We have 15 crystals of four elements and want one whose minimum direct gap is 2.539 eV, plus or minus 0.090 eV. One candidate at a time, we calculate it with TPSS in VASP. One thing to keep in mind: the structures were relaxed beforehand with a different method, LDA.

What we already know for every candidate is the mean atomic mass, listed here.

```json
[
  {"candidate": "Sc2GaIn2N5 (R3m)", "mean atomic mass (u)": 45.93},
  {"candidate": "PdPtSe2S2 (P2_1/c)", "mean atomic mass (u)": 87.26},
  {"candidate": "HfSiGeO6 (P2)", "mean atomic mass (u)": 41.69},
  {"candidate": "Al2Ga2InAs5 (Imm2)", "mean atomic mass (u)": 68.28},
  {"candidate": "BaCdSbF (P4/nmm)", "mean atomic mass (u)": 97.62},
  {"candidate": "Ba2TaSbO6 (Fm-3m)", "mean atomic mass (u)": 67.34},
  {"candidate": "WSiGeO6 (P2)", "mean atomic mass (u)": 42.28},
  {"candidate": "Cs4WTeO6 (P3)", "mean atomic mass (u)": 78.26},
  {"candidate": "Mg4SnTe2S3 (I4mm)", "mean atomic mass (u)": 56.73},
  {"candidate": "Al4InSbAs4 (Imm2)", "mean atomic mass (u)": 64.42},
  {"candidate": "Mg2CdHg2Te5 (I-4m2)", "mean atomic mass (u)": 120.02},
  {"candidate": "Sr2LaNbO6 (Amm2)", "mean atomic mass (u)": 50.30},
  {"candidate": "Li2HfMoO6 (R-3)", "mean atomic mass (u)": 38.43},
  {"candidate": "Mg2CdHg2S5 (I-4m2)", "mean atomic mass (u)": 72.25},
  {"candidate": "BaCdPF (P4/nmm)", "mean atomic mass (u)": 74.93}
]
```

Earlier results for crystals of four elements show that those with a higher mean atomic mass mostly have a smaller minimum direct gap. That gives us a way to choose the next candidate.

The first candidate is Sc2GaIn2N5, which gives 2.006 eV.

We're under the target, so the next candidate should have a lower mean atomic mass. Li2HfMoO6 has 38.43 u, and it comes out at 2.544 eV.

That meets the target of 2.539 eV within the tolerance, so this crystal is the answer. The search took two runs.